This search looks for the strain along [100] under uniaxial stress at which the minimum direct gap of YNbGe2O8 (I-4) comes to 3.028 eV, to within 0.008 eV. PBE calculations, run in CP2K. Before this step, each structure was relaxed with PBEsol. Runs are possible only at -2, -1, 0, +1 and +2 %.

The first calculation, at 0 %, returns 2.971 eV. The value falls short of the target. A probe at -2 % returns 3.031 eV. The target is met within tolerance after two runs. No further runs.